**Transverse speed of sound across crystals that contain aluminium: search for a target value**

Which of 11 crystals that contain aluminium has a transverse speed of sound of 2.97 km/s, within 0.08 km/s? We calculate the transverse speed of sound for one candidate at a time with PBEsol in the unnamed code. For each candidate, earlier calculations supply the volume per atom, shown in the table that follows.

| candidate | structure | volume per atom (Å³) |
|---|---|---|
| Ga3AlAs4 | P-4m2 | 22.71 |
| BaTa2Al2Pb3O12 | I4mm | 12.29 |
| Al2PN | P3m1 | 14.94 |
| TiAlWC | P6_3mc | 13.15 |
| AlGaIn2O6 | P-6m2 | 11.23 |
| AlIn3Sb3As | R3m | 31.47 |
| Th2Al5Pt | Amm2 | 20.38 |
| Al4Ni3Pt | Cmmm | 12.38 |
| Al2W5Mo | P-4m2 | 15.15 |
| Al2InBiAs2 | P3m1 | 27.23 |
| AlGa2InO6 | R3 | 10.13 |

For crystals that contain aluminium, earlier results indicate that the volume per atom and the transverse speed of sound mostly move in opposite directions. The search therefore picks candidates by their volume per atom.

The search begins with Al2PN. Its transverse speed of sound comes out at 4.51 km/s. The result lies above the target. We move to a larger volume per atom and take Al2InBiAs2 (27.23 Å³), which yields 1.86 km/s. A linear estimate from the last two results points to a volume per atom near 22.08 Å³. The closest remaining candidate is Ga3AlAs4, at 22.71 Å³, and it yields 2.94 km/s. With this result, the crystal matches the target, and the search finishes.